Using r2SCAN in GPAW, we calculate the formation energy of 10 crystals of space group P-43m that contain antimony one by one until one comes within 0.0100 eV/atom of -0.0742 eV/atom. For each candidate, the mean nearest-neighbour distance is already known from earlier calculations:

\begin{tabular}{lr}
\hline
candidate & mean nearest-neighbour distance (Å) \\
\hline
Ga3InSb4 & 2.6828 \\
Al3GaSb4 & 2.6656 \\
In4SbP3 & 2.6054 \\
Cu3SbS4 & 2.3951 \\
Al3InSb4 & 2.6961 \\
Ga4SbAs3 & 2.4960 \\
Nb2Cd3Sb4 & 2.7435 \\
Mg3Cu3Sb4 & 2.6729 \\
Al4SbAs3 & 2.5004 \\
In4SbAs3 & 2.6765 \\
\hline
\end{tabular}

Earlier results for crystals of space group P-43m that contain antimony show that those with a larger mean nearest-neighbour distance mostly have a higher formation energy. We use that to pick the next candidate.

1. The first candidate is Nb2Cd3Sb4, and its formation energy comes out as 0.1865 eV/atom.
2. The result is above the target, so we move to a smaller mean nearest-neighbour distance and try In4SbP3, at 2.6054 Å. It gives -0.3095 eV/atom.
3. A linear estimate based on the last two results lands at a mean nearest-neighbour distance of about 2.6709 Å. The nearest remaining candidate, Mg3Cu3Sb4 (2.6729 Å), gives -0.0724 eV/atom.

This crystal meets the target of -0.0742 eV/atom within the tolerance, and the search ends.